Target: a lattice parameter c of 16.93 Å ± 0.01 Å for ZnCdO2 (R3m). Parameter varied: pressure. Method: PBEsol, VASP. The protocol allows calculations at 0, 2, 4, 6 and 8 GPa and at no intermediate or further settings.

Run 1, at 0 GPa, gives 17.02 Å.

The current result is too high. It is known that pressure usually shortens the lattice parameters, so the search moves to 2 GPa, where the value is 16.97 Å.

The last two runs, joined by a straight line, place the target at about 3.6 GPa. At 4 GPa, the nearest setting available, the result is 16.93 Å.

With this result inside the tolerance, the search is concluded.